**Search among crystals of space group P2_1 by minimum optical phonon frequency**

This section searches 15 crystals of space group P2_1 for one with a minimum optical phonon frequency of 20 cm⁻¹, within 4 cm⁻¹, calculating one candidate at a time with PET-OMat-S in UPET. From earlier calculations, the bulk modulus of every candidate is already known, as listed below.

```
candidate  bulk modulus (GPa)
CrMoSi2                 185.1
PdRuSi2                 196.4
Pd2Sb2PBr                81.3
Pd2Sb2PCl                74.9
LiAgSe                   34.5
CrCoGe2                 140.1
CoReGe2                 169.3
Pd2Sb2PI                 78.2
CoRuSiGe                173.1
HfVO4                   198.5
MgAlPt2                 144.4
NiPtSiGe                144.0
FeMoGe2                 146.7
HfMoO4                  215.3
WSeO6                    69.3
```

For crystals of space group P2_1, earlier results point to a trend: a higher bulk modulus mostly comes with a higher minimum optical phonon frequency. The choice of candidates follows it.

For HfVO4, the first candidate, the result is 28 cm⁻¹. With the value above the target, CrMoSi2 is tried next for its lower bulk modulus of 185.1 GPa. The result is 143 cm⁻¹. The result for CrMoSi2 moved away from the target, against the rule of thumb, so the bulk modulus is not all that counts. The search continues. The next candidate, LiAgSe, has a lower bulk modulus (34.5 GPa), as the last result was too high. It gives 20 cm⁻¹. With this crystal found, the search is complete after three runs.